The question is which share of As replaced by P gives Al2SbAs (P-4m2) a mean nearest-neighbour distance of 2.508 Å, allowing a deviation of 0.003 Å. I answer it with VASP 6.6.1, at the PBEsol level. Calculations can be done at 0, 25, 50, 75 and 100 % and at no other settings.

The first run, at 0 %, gives 2.534 Å. The first run used a setting at one end of the available range, and its result was too high. Only the settings on one side of it are left, so I run 50 % next. It gives 2.486 Å. A linear estimate from the last two runs puts the target near 27 %. I run at 25 %, the closest available setting, and get 2.507 Å. This result lies close enough to 2.508 Å, and the search ends after three runs.

All runs mentioned above appear in the following table in the order of their making.

| share replaced (%) | mean nearest-neighbour distance (Å) |
|---|---|
| 0 | 2.534 |
| 50 | 2.486 |
| 25 | 2.507 |